The question here is which of 9 point defects in crystals that contain zirconium has a substitution energy of 1.5 eV, within 0.1 eV. The substitution energy was calculated with LDA in the unnamed code, for one candidate at a time. The following table lists the distance to the site's neighbours of each candidate, taken from earlier calculations.

```
candidate   crystal structure                                                              defect  mean distance to neighbours (Å)
ZrTi2Pb3O9                 Cm                                           F-doped, cell of 30 atoms                             2.20
ZrNi5                   F-43m                                          Co-doped, cell of 24 atoms                             2.74
ZrHfAs3Se                Cmm2    P-doped, +3% biaxial strain in the (110) plane, cell of 24 atoms                             2.80
ZrHf2Ti2N5                R3m                                          Ta-doped, cell of 40 atoms                             2.19
ZrTiO4                  I-4m2   Sc-doped, −1% biaxial strain in the (001) plane, cell of 30 atoms                             2.06
ZrHfC                  Pmn2_1                                          Mo-doped, cell of 24 atoms                             2.14
Zr2NbMoN4                Pmm2                                          Ta-doped, cell of 32 atoms                             2.21
ZrSiGe2O8                C2/m                                          Bi-doped, cell of 48 atoms                             2.15
ZrGeO4                   F222  F-doped, +1.5% biaxial strain in the (110) plane, cell of 30 atoms                             2.27
```

For point defects in crystals that contain zirconium, earlier results indicate that the substitution energy is mostly lower where the distance to the site's neighbours is larger. The choice of candidates follows this trend.

We started with Co-doped ZrNi5, which gives 0.5 eV. The result falls short of the target, which points to a crystal with a smaller distance to the site's neighbours. For F-doped ZrGeO4, with 2.27 Å, the value is 0.7 eV. Since the result is too low, we moved to a smaller distance to the site's neighbours and calculated Ta-doped ZrHf2Ti2N5 (2.19 Å), obtaining 1.6 eV. With this result, the crystal is identified after three runs.